## Which of the crystals of space group P321 meets a target band gap?

Using GPAW at the PBE level, we calculate the band gap of 8 crystals of space group P321 one at a time until a value of 2.450 eV, within 0.100 eV, is found.

For each candidate, the mean nearest-neighbour distance is already available from earlier calculations and is reported below.

| candidate | mean nearest-neighbour distance (Å) |
|---|---|
| SnSiO4 | 1.7607 |
| SiCO4 | 1.4875 |
| ZrSiO4 | 1.7665 |
| Hg3WPb3Sb2O14 | 2.0115 |
| Cd3WPb3Sb2O14 | 2.0002 |
| NaScAg2AsP | 2.6866 |
| TiSiO4 | 1.7103 |
| Zn3WPb3Sb2O14 | 1.9759 |

Previous results for crystals of space group P321 reveal an inverse correlation: those with a larger mean nearest-neighbour distance mostly exhibit a smaller band gap. This informs the order of evaluation.

1. The initial calculation, for TiSiO4, returns a band gap of 3.557 eV.
2. With the value too high, a larger mean nearest-neighbour distance is sought, and Zn3WPb3Sb2O14 (1.9759 Å) is selected. It returns 2.402 eV.

The target is reproduced within the tolerance, and this crystal is accordingly selected.